The question is at which biaxial strain in the (100) plane the minimum optical phonon frequency of SnO2 (rutile) reaches 115.4 cm⁻¹, to within 0.7 cm⁻¹. We answer it by calculation with r2SCAN in the unnamed code. The calculations are limited to a fixed set of settings, namely -0.75, 0, +0.75 and +1.5 %, and no values in between are available.

At 0 %, the starting point, the result is 119.1 cm⁻¹.

The result lies above the target, and one run alone does not tell us the direction. At -0.75 % we get 115.9 cm⁻¹. That meets the tolerance, and we can stop after two runs.